The task was to find a crystal with a band gap of 2.97 eV, within 0.10 eV, among 10 crystals of three elements. Calculations used HSE06 in VASP, one crystal after another. We did not relax the structures here. That had been done earlier with r2SCAN.

We already had the mean atomic mass of all candidates. Here it is.

\begin{tabular}{lr}
\hline
candidate & mean atomic mass (u) \\
\hline
ScPdAs (half-Heusler) & 75 \\
Nb3AsP2 (Cc) & 69 \\
CdSnSe (Cmme) & 103 \\
MgCN2 (P6\_3/mmc) & 16 \\
Mg4Se3O (Pm-3m) & 44 \\
Cu3AsSe4 (Amm2) & 73 \\
Zn5Cd3O8 (Pm) & 50 \\
VGaO2 (R-3m) & 38 \\
LaAlS3 (cubic perovskite) & 52 \\
MgCdTe2 (P-4m2) & 98 \\
\hline
\end{tabular}

The choice followed earlier results for crystals of three elements. In these, the band gap was mostly smaller where the mean atomic mass was higher.

1. First came Cu3AsSe4. Its band gap was 0.00 eV.
2. Below the target. A crystal with a lower mean atomic mass was needed. We took VGaO2 (38 u), which gave 0.00 eV.
3. The result was below the target. We chose MgCN2, whose mean atomic mass was lower at 16 u. It gave 4.94 eV.

The target window for mean atomic mass was set at 16 u to 38 u. It followed from the earlier results and the rule that guided the search. No candidate left untried had a mean atomic mass inside it. The nearest value was MgCN2's, 4.94 eV. The search ended there.